## Matching a wanted volume per atom among crystals that contain aluminium

Goal: find which of 10 crystals that contain aluminium has a volume per atom of 12.0 Å³, within 0.6 Å³. Candidates are calculated one at a time with SevenNet-l3i5 in SevenNet. The mean atomic mass of each candidate is already known:

```json
[
  {"candidate": "Sc2AlInN4", "structure": "I4/mmm", "mean atomic mass (u)": 35.97},
  {"candidate": "YAl2InO6", "structure": "R32", "mean atomic mass (u)": 35.37},
  {"candidate": "ScAlIn2O6", "structure": "R3", "mean atomic mass (u)": 39.76},
  {"candidate": "Al3Cu3Pt2", "structure": "P-6m2", "mean atomic mass (u)": 82.72},
  {"candidate": "Al5InSb2As4", "structure": "Pmm2", "mean atomic mass (u)": 66.08},
  {"candidate": "AlCuPt2", "structure": "I-4m2", "mean atomic mass (u)": 120.17},
  {"candidate": "AlGaInAs3", "structure": "P3m1", "mean atomic mass (u)": 72.72},
  {"candidate": "AlGaO3", "structure": "R-3c", "mean atomic mass (u)": 28.94},
  {"candidate": "AlCoNiCu", "structure": "I-4m2", "mean atomic mass (u)": 52.04},
  {"candidate": "Al4CuSnO8", "structure": "C2/m", "mean atomic mass (u)": 29.87}
]
```

Earlier results show that for crystals that contain aluminium the mean atomic mass and the volume per atom mostly rise together: a higher mean atomic mass, a larger volume per atom. The choice follows this rule.

Starting with Al3Cu3Pt2, we obtain a volume per atom of 15.1 Å³. Too high. We move to a lower mean atomic mass and take Al5InSb2As4 (66.08 u), which gives 26.8 Å³. Al5InSb2As4 goes against the expected trend and lands further from the target, so more than mean atomic mass matters here. The search continues. Since the value is too high, we pick AlGaO3, whose mean atomic mass is lower at 28.94 u. The result is 9.5 Å³. The last two results, joined by a straight line, point to a mean atomic mass near 34.31 u. Among those left, YAl2InO6 at 35.37 u is closest, and it gives 10.4 Å³. A straight line through the last two results puts the target at a mean atomic mass of about 46.80 u. Of the remaining candidates, AlCoNiCu comes nearest (52.04 u) and gives 11.6 Å³. With the target, 12.0 Å³, met, this is the crystal sought. The search ends after five runs.